The task is to pick out, among 12 crystals of three elements, one with a maximum zone-centre phonon frequency without LO shift of 321.15 cm⁻¹, within 20.00 cm⁻¹. Each candidate is calculated in turn with PBE in VASP.

Earlier calculations already provide the bulk modulus of each candidate, listed in the table below.

```json
[
  {"candidate": "Ba2PbO4", "structure": "I4/mmm", "bulk modulus (GPa)": 84.9},
  {"candidate": "TaMoN2", "structure": "P-3m1", "bulk modulus (GPa)": 335.6},
  {"candidate": "Sc4InN5", "structure": "Immm", "bulk modulus (GPa)": 190.3},
  {"candidate": "GaAlAs2", "structure": "P-4m2", "bulk modulus (GPa)": 64.1},
  {"candidate": "ZrWC2", "structure": "P-6m2", "bulk modulus (GPa)": 289.5},
  {"candidate": "TaAlB4", "structure": "Pmmm", "bulk modulus (GPa)": 244.4},
  {"candidate": "LiIn2Ru", "structure": "Heusler", "bulk modulus (GPa)": 96.0},
  {"candidate": "TaNbP2", "structure": "Imm2", "bulk modulus (GPa)": 196.4},
  {"candidate": "MgGeO3", "structure": "R32", "bulk modulus (GPa)": 171.0},
  {"candidate": "Li2AlIn", "structure": "Heusler", "bulk modulus (GPa)": 37.3},
  {"candidate": "MgCuSn", "structure": "half-Heusler", "bulk modulus (GPa)": 63.6},
  {"candidate": "Nb3ZnNi", "structure": "I4mm", "bulk modulus (GPa)": 160.5}
]
```

For crystals of three elements, previous calculations show that those with a higher bulk modulus usually also have a higher maximum zone-centre phonon frequency without LO shift, and the search makes use of this trend. The first candidate is TaMoN2, and its maximum zone-centre phonon frequency without LO shift comes out at 575.65 cm⁻¹. That is too high, so the next candidate should have a lower bulk modulus: TaAlB4, with 244.4 GPa. It gives 958.33 cm⁻¹. With TaAlB4, the value went the wrong way, which shows that the bulk modulus is not the only thing that matters. Even so, the search carries on. Being too high, the result points towards a lower bulk modulus, so Li2AlIn is tried next. Its bulk modulus is 37.3 GPa, and it yields 335.49 cm⁻¹. That falls inside the tolerance, so this is the crystal the search set out to find.